# Tuning the density of AlNi (CsCl type) by share of Ni replaced by Ag

This section determines the share of Ni replaced by Ag for which the density of AlNi (CsCl type) is 6.405 g/cm³ within 0.030 g/cm³. All runs use GAM in VASP 6.6.1. Runs are available at 0, 25, 50, 87.5 and 100 % and at no intermediate or further settings.

At 87.5 %, the first calculation gives 6.556 g/cm³. This is too high. Since one run does not show which direction to go, a second run is made at 50 %. It gives 6.388 g/cm³. Since this is close enough to 6.405 g/cm³, the search is complete.